To find where the volume per atom of La2ZnNiS6 (R-3) comes to 19.916 Å³, within 0.020 Å³, we vary the biaxial strain in the (0001) plane and calculate each setting with SevenNet-0 in SevenNet 0.13.0. Each candidate setting must come from this list: 0, +1, +2 and +3 %.

The search opens at +3 % with a result of 20.370 Å³. The current value is too high. It is known that stretching a crystal usually gives it more volume, so the search shifts to +1 % and finds 20.059 Å³. A linear estimate places the target around +0.1 %. We take the nearest setting, 0 %, and obtain 19.925 Å³. That meets the target of 19.916 Å³ within the tolerance, so no further runs are needed.